The question here is which of 11 crystals that contain copper has a minimum direct gap of 0.6 eV, within 0.1 eV. The minimum direct gap is calculated one candidate at a time with LAK in VASP. These calculations start from structures that had previously been relaxed with r2SCAN. The following table lists the candidates together with their known mean atomic mass.

| candidate | structure | mean atomic mass (u) |
|---|---|---|
| ZrZnCu2Se4 | I-42m | 75 |
| InCuTe2 | I-42d | 108 |
| CuScO2 | R-3m | 35 |
| Cu2GePbS4 | I-4 | 67 |
| LaCuO2 | R-3m | 59 |
| Cu2ZnSnSe4 | I-4 | 78 |
| Cu2ZnSnSe4 | I-42m | 78 |
| CuInS2 | P-4m2 | 61 |
| ZrCdCu2Se4 | I-42m | 81 |
| MgCuP | Pnma | 40 |
| GaCuO2 | P6_3/mmc | 41 |

The choice of candidates is guided by earlier results for crystals that contain copper, in which a higher mean atomic mass mostly came with a smaller minimum direct gap.

The search begins with ZrZnCu2Se4. Its calculated minimum direct gap is 1.1 eV. That is above the target, so we choose ZrCdCu2Se4, whose mean atomic mass of 81 u is higher. It gives 1.2 eV. This does not follow the rule of thumb: ZrCdCu2Se4 takes the result away from the target. Other factors besides the mean atomic mass play a part, and the search goes on. To bring the value down, we go to a higher mean atomic mass. The candidate InCuTe2, at 108 u, gives 0.6 eV. Since this is within the tolerance of the target, no further crystals need to be examined.